Using SevenNet with SevenNet-l3i5, we looked for the pressure at which AlIn (R-3m) attains a lattice parameter c of 14.10 Å, accepting results within 0.02 Å. Runs are available at 0, 2, 4 and 8 GPa and at no other settings.

The first run, at 0 GPa, gives 14.41 Å. The value so far is too high. Since pressure usually shortens the lattice parameters, the next run moved to 4 GPa, which gave 14.25 Å. From a straight line through the last pair of results, the target should be reached near 7.8 GPa. The nearest setting available to us is 8 GPa, and it yields 14.11 Å. The result falls within the tolerance, so this setting is the one we keep.

We list the complete sequence of runs below, from first to last.

```
pressure (GPa)  c (Å)
0               14.41
4               14.25
8               14.11
```